### Finding the biaxial strain in the (110) plane at which GaAl3N4 (P-4m2) reached a chosen minimum direct gap

We searched for the biaxial strain in the (110) plane at which GaAl3N4 (P-4m2) had a minimum direct gap of 4.450 eV, allowing a deviation of 0.010 eV. All runs used TASK in GPAW 26.7.0. We did not relax the structures in this step. They had already been relaxed with r2SCAN. We restricted ourselves to -3.6, -2.4, -1.2 and 0 %, because no calculations could be carried out at any other setting.

We began with a run at 0 %, which gave 4.656 eV.
We had started at one end of the range, and the result there was already too high. Because no setting lay further out on that side, the search could only continue in the other direction. The next run used -2.4 % and returned 4.519 eV.
From the last two points, a straight line gave about -3.6 % for the target. The nearest available setting was -3.6 %. It gave 4.455 eV.
This was within the tolerance, so the search stopped here.